To identify a crystal with a minimum direct gap of 5.0 eV (tolerance 0.3 eV) among 10 crystals that contain silicon, G0W0@PBEsol calculations were run in VASP 6.6.1 for one candidate at a time. All crystal structures had been relaxed with PBEsol before these calculations.

For all candidates, the mean atomic mass had been determined previously. The values are listed below.

| candidate | structure | mean atomic mass (u) |
|---|---|---|
| MgSiN2 | R3m | 20.1 |
| LaTaSi2O8 | I-4m2 | 42.0 |
| Si2Ge3Sn | I-4m2 | 65.5 |
| SiSe2 | P3_121 | 62.0 |
| Si3Ge5 | P3m1 | 55.9 |
| SiGe2SnO8 | P2/m | 35.0 |
| SiSn3C4 | P-43m | 54.0 |
| YScSi2O7 | C2 | 27.5 |
| TiSiO4 | F-43m | 23.3 |
| GeSiC2 | P-4m2 | 31.2 |

Candidates were selected using the trend found earlier for crystals that contain silicon: a higher mean atomic mass mostly came with a smaller minimum direct gap.

A first calculation for TiSiO4 yielded a minimum direct gap of 7.3 eV.

Since the value exceeded the target, the next candidate had a higher mean atomic mass. This was LaTaSi2O8 (42.0 u), which gave 5.1 eV.

This crystal met the requirement, and the search ended after two runs.